This entry follows a search through 13 films that contain oxygen for a work function of 3.308 eV, within 0.100 eV. Each candidate is calculated in turn with PBE, using VASP. The table below lists the mean nearest-neighbour distance of each candidate, as found in earlier calculations.

| candidate | crystal structure | film | mean nearest-neighbour distance (Å) |
|---|---|---|---|
| CuO(101) | P4_2/mmc | 10.3 Å | 1.901 |
| RuWO4(100) | Cmmm | 6.8 Å | 1.906 |
| Ti3SeO5(110) | – | 10 Å, Se at the surface | 1.998 |
| Si2SeO3(100) | – | 8 Å, Se at the surface | 1.881 |
| Sr2VO4(001) | I4/mmm | 19.2 Å | 2.124 |
| LaCuSbO(101) | P4/nmm | 7.6 Å | 2.385 |
| HfVO4(010) | Cmmm | 6.7 Å | 1.918 |
| IrWO4(100) | Cmmm | 6.6 Å | 1.936 |
| Ti5S3O2(11-20) | – | 8 Å, O at the surface | 2.246 |
| Eu2O3(0001) | P-3m1 | 11.9 Å | 2.344 |
| IrSnO4(100) | Cmmm | 6.6 Å | 1.979 |
| TiO(10-10) | P-62m | 7.3 Å | 2.024 |
| NbWO4(010) | Cmmm | 3.6 Å | 1.976 |

In earlier results for films that contain oxygen, the ones with a larger mean nearest-neighbour distance have mostly had a smaller work function. We use this to pick the next candidate. The first candidate is HfVO4(010), with a work function of 5.123 eV. The result is above the target, so the next candidate should have a larger mean nearest-neighbour distance. Sr2VO4(001), with 2.124 Å, comes out at 1.888 eV. The last two results, joined by a straight line, point to a mean nearest-neighbour distance near 2.034 Å. Of the remaining crystals, TiO(10-10) fits best (2.024 Å). Its result is 3.516 eV. No match this time. For the target (3.308 eV), the results and the selection rule point to a mean nearest-neighbour distance somewhere between 2.024 Å and 2.124 Å, and none of the candidates left to try lies there. Closest so far: TiO(10-10), with 3.516 eV.